**Searching crystals that contain gallium for a wanted band gap**

Among 14 crystals that contain gallium, we want one whose band gap comes to 0.496 eV, within 0.050 eV. The calculations use PBEsol+D3 in SIESTA, one candidate at a time. Here is the volume per atom for each candidate, as found in earlier calculations:

\begin{tabular}{lrr}
\hline
candidate & structure & volume per atom (Å³) \\
\hline
Ga2InAs3 & P6\_3mc & 24.6 \\
AlGa3Bi2P2 & Amm2 & 25.4 \\
GaBN2 & P-4m2 & 8.4 \\
GaAg2BTe2Se2 & C2 & 23.8 \\
Ga2InN3 & P6\_3mc & 12.7 \\
Ga5Sb4P & I-4 & 26.5 \\
GaAlAs2 & P3m1 & 22.8 \\
Ga2InP3 & P6\_3mc & 21.9 \\
Ga6SbAs2P3 & Cm & 22.2 \\
AlGa3In2N6 & P31m & 12.5 \\
Ga2SeS & P6\_3mc & 22.5 \\
Al2GaAs3 & P3m1 & 22.8 \\
Ga2TeSe & R3m & 26.9 \\
GaInAs2 & P3m1 & 25.4 \\
\hline
\end{tabular}

Earlier results for crystals that contain gallium show that those with a larger volume per atom mostly have a smaller band gap. We use this to guide our choice.

1. We start with AlGa3Bi2P2. Its band gap comes out as 0.000 eV.
2. We are below the target, which points to a smaller volume per atom. The next candidate is Ga6SbAs2P3, with a volume per atom of 22.2 Å³, and it gives 0.463 eV.

This crystal meets the target of 0.496 eV, so no more candidates need to be checked. In total the search took two runs.